## Finding a crystal with a target longitudinal speed of sound among crystals of space group I4/mmm

Among 12 crystals of space group I4/mmm, we search for one with a longitudinal speed of sound of 3.546 km/s, within 0.060 km/s, calculating each candidate in turn with EAM in LAMMPS 22 Jul 2025.

For each candidate, the table lists the mean atomic mass, which is known beforehand.

```
candidate,mean atomic mass (u)
TiMo2,79.9
Fe2CoPd,69.3
Ni8W,72.6
Ti3Co4,54.2
Ta8Co,167.4
Fe2CoPt,91.4
ZrPt8,183.5
Ni3Cu4,61.5
Fe2NiPt,91.4
Fe2CoNi,57.3
Cu5Ag3,80.2
Au3Pd5,140.4
```

The search draws on a trend in earlier results for crystals of space group I4/mmm. Those with a higher mean atomic mass mostly show a lower longitudinal speed of sound.

We begin with Ta8Co, which gives 3.950 km/s. Too high. We turn to ZrPt8, whose mean atomic mass is higher at 183.5 u, and obtain 3.587 km/s. The result meets the target of 3.546 km/s, so this crystal is the answer.